Matching a required volume per atom within a set of crystals that contain tellurium

The search is for a crystal among 9 crystals that contain tellurium whose volume per atom is 28.310 Å³ within 0.400 Å³. Calculations with PBEsol in VASP are done for one candidate at a time. The mean atomic mass is already known for every candidate and is listed below.

| candidate | mean atomic mass (u) |
|---|---|
| AlAuTe2 (P3m1) | 119.79 |
| Zn2TeSe (Pm) | 84.33 |
| Hg4Te2SeS (Pmm2) | 146.07 |
| Mg4TeSe2S (P2/m) | 51.85 |
| MgZn3Te2Se2 (Pm) | 79.20 |
| Li2FeTe2 (P-4m2) | 64.98 |
| TlCuTe2 (I-42d) | 130.78 |
| NiTeSe (P3m1) | 88.42 |
| NbTe4 (P4/mcc) | 120.66 |

Previous results on crystals that contain tellurium were used as a guide. For these, a higher mean atomic mass has mostly been accompanied by a larger volume per atom.

For NiTeSe, taken as the first candidate, 19.338 Å³ is obtained.

As the result is below the target, TlCuTe2 was chosen next for its higher mean atomic mass (130.78 u). This gives 30.634 Å³.

A linear estimate from the last two results places the target near a mean atomic mass of 122.06 u. The closest remaining candidate is NbTe4, at 120.66 u, which gives 28.575 Å³.

The result lies within tolerance, so this is the crystal being searched for.